For ZnPbCl6 (single layer), the share of Pb replaced by Si is varied until the ionisation energy is within 0.02 eV of 7.47 eV. The runs use PBEsol in VASP 6.6.1. Results can be obtained for 0, 33.3, 66.7 and 100 %, and for no setting in between or beyond.

The search begins at 0 %, which gives 7.92 eV. The first run used the setting at one end of the range. Its value was too high. Only settings on one side are left, so 66.7 % is next. It gives 7.55 eV. Since the last step fell short of the target, the next setting is 100 %. The result is 7.48 eV. The result lies close enough to the target of 7.47 eV, so no further run is needed.